Determination of the biaxial strain in the (0001) plane that gives W3MoS8 (P-6m2) a specified mean nearest-neighbour distance

Calculations with GFN1-xTB in tblite 0.8.0 are used to find the biaxial strain in the (0001) plane at which the mean nearest-neighbour distance of W3MoS8 (P-6m2) comes to 2.415 Å, to within 0.001 Å. Calculations are available only at -1.2, 0, +1.2 and +2.4 %.

A first calculation at 0 % yields 2.424 Å. The value obtained so far is too high. Since stretching a crystal usually moves its atoms apart, the next setting is -1.2 %, which gives 2.416 Å. The value is thus close enough to the target of 2.415 Å, and the search concludes.